**Finding the volume per atom that gives InP (zinc blende) a chosen band gap**

The task is to find the volume per atom that brings the band gap of InP (zinc blende) to 0.39 eV, within 0.03 eV. Each run is a SVWN5 calculation in VASP. Runs are available only at 23.657, 24.16, 24.663, 25.67 and 26.677 Å³.

The search starts at 26.677 Å³, which gives 0.17 eV. The first run used an extreme setting. Its value is too low. Only settings on one side remain. The next run uses 24.663 Å³. It gives 0.59 eV.

The last two runs define a straight line. That line hits the target at roughly 25.62 Å³. The run at 25.67 Å³, the nearest setting, gives 0.38 eV. This falls within the tolerance. No further runs are needed.